Using VASP 6.6.1 at the r2SCAN level, we calculate the density of 11 crystals that contain sulfur one at a time until a value of 10.255 g/cm³, within 0.300 g/cm³, is found.

The table below lists the previously known mean atomic mass of each candidate.

```
candidate         structure  mean atomic mass (u)
TiPbS3     cubic perovskite                 70.25
PbS2                 rutile                 90.44
BeS               NiAs type                 20.54
PtS                P4_2/mmc                113.57
MoS             zinc blende                 64.00
Mg2SO                 P-4m2                 24.17
WS2                P6_3/mmc                 82.65
BeS                P6_3/mmc                 20.54
NiS2               fluorite                 40.94
HfS                 WC type                105.28
MgS             zinc blende                 28.18
```

Previous results for crystals that contain sulfur reveal a positive correlation: those with a higher mean atomic mass mostly exhibit a higher density. This informs the order of evaluation.

We begin with MoS, for which the density is 5.212 g/cm³. The result is below the target, so PtS, with a higher mean atomic mass of 113.57 u, is calculated next and gives 10.100 g/cm³. Agreement with 10.255 g/cm³ is achieved within the tolerance, identifying this crystal as the one sought.